**Mean nearest-neighbour distance of Co2SiGe (P2_1) as a function of biaxial strain in the (100) plane**

Sought: the biaxial strain in the (100) plane that gives Co2SiGe (P2_1) a mean nearest-neighbour distance of 2.314 Å, within 0.001 Å. All runs were made with PBE in VASP. No settings other than -2.4, -1.6, -0.8 and 0 % were considered in the calculations.

First, a run at -0.8 % is performed, giving 2.336 Å.

The next run used -1.6 %, which gave 2.325 Å. This setting was chosen on the side indicated by physics, since stretching a crystal usually moves its atoms apart and the preceding value was too high.

The last two runs, joined by a straight line, place the target at about -2.40 %. At -2.4 %, the nearest setting available, 2.314 Å is obtained.

The target 2.314 Å is thereby reached within the tolerance, and no further runs were made.